## Searching crystals of space group I4/mmm that contain antimony for one with the wanted bulk modulus

To find a crystal with a bulk modulus of 57.23 GPa (within 2.00 GPa) among 11 crystals of space group I4/mmm that contain antimony, I ran PBEsol calculations in the unnamed plane-wave code, one candidate after another. For each candidate, the volume per atom is known from earlier work, and I've listed it below.

```
candidate,volume per atom (Å³)
Ca2Sb,30.5
SrCaSb,33.3
K5Ba2Sb3,42.9
La2Sb,31.3
Ba2Sb,40.9
Ca4Sb2O,24.8
K5Sr2Sb3,40.6
Tl4Bi3Sb,29.6
Ba8Sb4H2O,32.9
BaNbSb2,28.9
Nb5SbO6,13.0
```

Among crystals of space group I4/mmm that contain antimony, a larger volume per atom usually goes with a lower bulk modulus, at least in earlier results. That steered which candidates I picked.

The search began with Ca2Sb, giving 37.11 GPa. The value falls short, which calls for a smaller volume per atom. BaNbSb2, with 28.9 Å³, gave 58.89 GPa. So this is the crystal in question, and the search ended after two runs.